Locating the biaxial strain in the (001) plane at which BPS4 (I222) attains a target mean nearest-neighbour distance

The target is a mean nearest-neighbour distance of 1.9656 Å ± 0.0008 Å for BPS4 (I222). The biaxial strain in the (001) plane is varied and each setting is evaluated with rev-vdW-DF2 in VASP. Calculations are available only at the following settings: 0, +1.2, +2.4 and +3.6 %.

At 0 %, the initial calculation yields 1.9613 Å.
The result so far is too low. Given that stretching a crystal usually moves its atoms apart, +2.4 % is chosen next and yields 1.9709 Å.
A linear fit to the two most recent results places the target near +1.1 %. At +1.2 %, the nearest setting available, the result is 1.9658 Å.
This lies within the tolerance, and the search ends.